### Which thickness of a film with (100) faces brings GaAlN2 (Pmn2_1) to the wanted electron affinity?

The task is to find the thickness of a film with (100) faces that brings the electron affinity of GaAlN2 (Pmn2_1) to 3.60 eV, within 0.02 eV. Calculations with PBEsol in VASP answer it. We restrict the search to 4.7, 6.3, 7.9 and 9.4 Å, since the setup allows runs at these settings only.

Our first run uses 9.4 Å and returns 3.50 eV.

Because the first run starts at the end of the available range and falls short of the target, the search continues only on the remaining side. Setting 6.3 Å follows and yields 3.61 eV.

That meets the tolerance, and the search for 3.60 eV ends here.